The question is which of 14 films that contain zinc has an ionisation energy of 5.79 eV, to within 0.04 eV. The ionisation energy is calculated for one candidate at a time with GPAW at the PBEsol level.

Previous calculations provide the band gap for all of the candidates. These values are given below.

```
candidate            crystal structure                     film  band gap (eV)
Zn6As3BrCl2(10-10)                P31m                    6.2 Å          1.442
ZnSe(10-10)                   wurtzite                   10.4 Å          1.701
ZnHgSe2(100)                    Pna2_1                   10.7 Å          0.882
MnZnSe2(11-20)                    P3m1                    8.1 Å          0.482
MgZnTe2(11-20)                     R3m                    4.4 Å          2.615
Mg5Zn3Cu2O10(11-20)                  –   8 Å, Cu at the surface          0.241
Zn2HgTe2Se(100)                   Imm2                    8.6 Å          1.163
MgZnCdO3(11-20)                   P3m1                    5.0 Å          1.538
ZnCdSeS(11-20)                     R3m                    6.0 Å          1.823
ZnSb2O6(100)                  P4_2/mnm                    9.4 Å          1.454
Zn3TeS2(10-10)                       –  10 Å, Te at the surface          0.833
Zn2CdSeS2(100)                   I-4m2                    9.9 Å          1.712
Mg5Zn5Te6Se4(110)                    –  11 Å, Se at the surface          1.711
Zn6Te5Se(100)                       C2                    6.4 Å          1.538
```

Among films that contain zinc, a larger band gap has generally gone together with a higher ionisation energy in earlier results. The search makes use of this.

For Zn3TeS2(10-10), the first crystal calculated, the ionisation energy is 4.36 eV.

To raise the result, a candidate with a larger band gap is needed, and ZnCdSeS(11-20) (1.823 eV) is calculated next, giving 5.79 eV.

This is the crystal that was looked for, and no further candidates need be examined.